In this example we had 11 crystals of the CsCl type and wanted to find one with a shear modulus of 102 GPa, within 3 GPa. We calculated the shear modulus with PET-OMat-S in UPET, one candidate at a time. The following table shows the mean nearest-neighbour distance for each candidate, taken from earlier calculations.

| candidate | mean nearest-neighbour distance (Å) |
|---|---|
| ThBi | 3.4156 |
| LaZn | 3.2557 |
| ZnAu | 2.7588 |
| MnFe | 2.4329 |
| TiOs | 2.6811 |
| ZnIr | 2.6280 |
| CdAg | 2.9380 |
| FeRh | 2.6003 |
| ZnCu | 2.5629 |
| ZnAg | 2.7577 |
| LaAg | 3.3209 |

We used a trend seen in earlier results for crystals of the CsCl type: those with a larger mean nearest-neighbour distance mostly had a lower shear modulus. This guided which candidate we picked.

1. Our first calculation was for TiOs, which gave 133 GPa.
2. The last value was too high, so we looked for a larger mean nearest-neighbour distance. With 2.9380 Å, CdAg fit, and it gave 16 GPa.
3. From a linear estimate through the last two points, the target lay near a mean nearest-neighbour distance of 2.7492 Å. The nearest candidate left was ZnAg, with 2.7577 Å. Its result was 20 GPa.

This search did not find a crystal, and it is worth seeing why it stopped. The results so far, read through the search rule, placed the wanted mean nearest-neighbour distance between 2.6811 Å and 2.7577 Å, and no untried candidate lay in that range. The closest one was TiOs, with 133 GPa. In total the search took three runs.